**Matching the density of AlGaF6 (R-3) to a target value through the biaxial strain in the (0001) plane**

At which biaxial strain in the (0001) plane does the density of AlGaF6 (R-3) come to 3.56 g/cm³, within 0.01 g/cm³? This is determined with PBE in VASP. Calculations are available for 0, +0.75, +1.5 and +2.25 % only.

The search is started at +2.25 %, which gives 3.52 g/cm³. It is known that stretching a crystal usually lowers its density. As the current value is too low, +0.75 % is run next and gives 3.60 g/cm³. The target is estimated at about +1.50 % by a straight line through the last two points. A run at +1.5 %, the nearest available setting, gives 3.56 g/cm³. The target is thus met within the tolerance after three runs.

All runs described above are listed below in the order in which they were made.

| strain (%) | density (g/cm³) |
|---|---|
| 2.25 | 3.52 |
| 0.75 | 3.60 |
| 1.5 | 3.56 |